### CdTe (zinc blende): dependence of the mean nearest-neighbour distance on strain along [110] under uniaxial stress

Target: a mean nearest-neighbour distance of 2.8572 Å (tolerance 0.0001 Å) for CdTe (zinc blende), adjusted through the strain along [110] under uniaxial stress. Method: PBE, GPAW 26.7.0. Calculations are available only at -2.4, -1.2, 0, +1.2 and +2.4 %.

The first run, at 0 %, gives 2.8558 Å. The value obtained so far is too low, and stretching a crystal usually moves its atoms apart. The search therefore moved to +2.4 %, where the result is 2.8575 Å.

Since the results at 0 % and +2.4 % bracket the target, +1.2 % was chosen next. It gives 2.8568 Å. The results at the neighbouring settings +1.2 % and +2.4 % enclose the target of 2.8572 Å, and both miss it by more than the tolerance. The closest value, 2.8575 Å, belongs to +2.4 %. Linear interpolation places the target near +1.9 %.